To find a crystal among 8 crystals that contain tantalum with a volume per atom of 15.999 Å³ to within 0.200 Å³, sequential PBE calculations were carried out in VASP. For all candidates, the mean atomic mass was available beforehand and is listed below.

| candidate | structure | mean atomic mass (u) |
|---|---|---|
| HfTaC2 | P2/m | 95.87 |
| TaS | Pnma | 106.50 |
| TaW2 | I4/mmm | 182.88 |
| Ta3NbC4 | C2/c | 85.47 |
| Ta2Nb2RuMoN6 | P-6 | 69.06 |
| TaCu | NiAs type | 122.25 |
| KLiTaNbO6 | C2 | 41.59 |
| Ta3NbSi4 | Pmm2 | 93.51 |

The selection relied on a trend observed earlier for crystals that contain tantalum: where the mean atomic mass was higher, the volume per atom was mostly larger as well.

The search started with HfTaC2 and obtained 11.809 Å³. To raise the result, we selected TaW2, whose mean atomic mass of 182.88 u was higher, and obtained 16.743 Å³. The result exceeded the target, so a candidate with a lower mean atomic mass was calculated next. For TaCu, with 122.25 u, the result was 16.496 Å³. To lower the result, we selected TaS, whose mean atomic mass of 106.50 u was lower, and obtained 15.897 Å³. This crystal was therefore identified as the one sought, and the search ended after four runs.